### The strain along [001] under uniaxial stress needed for a set density of Co2PdPtSi2 (P-4m2)

Search over strain along [001] under uniaxial stress for Co2PdPtSi2 (P-4m2), target density 9.766 g/cm³ within 0.010 g/cm³, using PBEsol in CP2K 2026.2. The settings are limited to 0, +1.5, +3 and +4.5 %.

Beginning at +1.5 %: 9.696 g/cm³.

The result so far is too low, and stretching a crystal usually lowers its density. 0 % is therefore next and gives 9.768 g/cm³.

The target of 9.766 g/cm³ is met within tolerance, so the search stops here.